Our goal is a Fermi velocity of 3.942 ×10⁵ m/s for Ag2O (CdI2 type), within 0.020 ×10⁵ m/s, and the setting we can change is the biaxial strain in the (0001) plane. We find it by running PBEsol calculations in VASP 6.6.1. Only the following settings are open to us for calculations: 0, +1.5, +3 and +4.5 %. Any answer must come from one of these.

Our first calculation is at 0 %, and the result is 3.878 ×10⁵ m/s. A value that is too low at an extreme setting narrows the search a good deal: only the settings on one side are left. Following this, we move on to +3 %. The calculation gives 4.067 ×10⁵ m/s. The last two runs define a straight line, and that line reaches the target near +1.0 %. The closest setting on offer is +1.5 %. It gives 3.992 ×10⁵ m/s. The search stops here with no match. A straight line between the results for 0 % and +1.5 % reaches 3.942 ×10⁵ m/s at about +0.8 %, but those two neighbouring settings are the nearest we can use, and neither result is within the tolerance. The closer one is +1.5 %, at 3.992 ×10⁵ m/s.